The task is to find the biaxial strain in the (111) plane that brings the mean nearest-neighbour distance of BaZrO3 (cubic perovskite) to 2.2551 Å within 0.0010 Å. I use PBEsol in SIESTA for each run. The settings available to me are -1, 0, +1 and +2 %, and nothing in between.

A first run at +1 % yields 2.2739 Å.

-1 % is the next setting I try, because the value is too high and stretching a crystal usually moves its atoms apart. It yields 2.2545 Å.

With this I have met the target of 2.2551 Å after two runs.

Interpolation between the runs places exactly 2.2551 Å near -0.94 %.